Matching a target mean nearest-neighbour distance within crystals of space group Imm2

The task is to find, among 10 crystals of space group Imm2, one with a mean nearest-neighbour distance of 2.56 Å to within 0.02 Å. I run PBEsol in CP2K for one candidate after another. The table below lists the mean atomic mass of each candidate, which is already known.

\begin{tabular}{lr}
\hline
candidate & mean atomic mass (u) \\
\hline
SrCaTi2O6 & 32 \\
Ga2InAs2P & 73 \\
ZrHfW2Mo2 & 138 \\
AlIn2P3 & 58 \\
TaVN2 & 65 \\
BaSrZr2O6 & 50 \\
Ga2InN3 & 49 \\
Cd2HgSeS2 & 95 \\
BaSrPb2O6 & 74 \\
Si7Ge3Sn4 & 64 \\
\hline
\end{tabular}

I choose the next candidate using a trend seen earlier for crystals of space group Imm2: where the mean atomic mass is higher, the mean nearest-neighbour distance is mostly larger as well.

The search begins with Si7Ge3Sn4. Its mean nearest-neighbour distance is 2.49 Å. Below the target. A crystal with a higher mean atomic mass comes next, Ga2InAs2P with 73 u, giving 2.43 Å. The result for Ga2InAs2P moved away from the target, against the rule of thumb, so the mean atomic mass is not all that counts. I continue the search. To bring the value up, Cd2HgSeS2 is taken next, since its mean atomic mass is higher (95 u). The result is 2.56 Å. With this crystal the search is complete after three runs.